Using PBE+D3(BJ) in VASP, runs at several settings of biaxial strain in the (0001) plane are made until the minimum direct gap of WMoSe2S2 (P-6m2) lies within 0.01 eV of 0.84 eV. Results can be obtained for -1, -0.5, 0, +0.5 and +1 %, and for no other settings.

Starting at 0 %, the result is 0.70 eV. Since the value is too low and a single run gives no direction, a second run follows at -1 %, with 0.84 eV. This is within the tolerance, so the search ends here.